The task is to find the thickness of a film with (11-20) faces at which the minimum direct gap of ZnHgSeS (P3m1) reaches 1.93 eV, within 0.05 eV. r2SCAN+D4 calculations in the unnamed plane-wave code provide the answer. The crystal structures come from an earlier relaxation with PBEsol. We can run calculations only at 4, 6.1, 8.1 and 10.1 Å.

The first run, at 8.1 Å, gives 1.64 eV. That is too low, and one run does not show which way to go, so the second run uses 10.1 Å. It gives 1.41 eV. The direction is wrong. A run on the other side, at 6.1 Å, yields 1.96 eV. This lies within the tolerance around the target of 1.93 eV, so the search stops after three runs.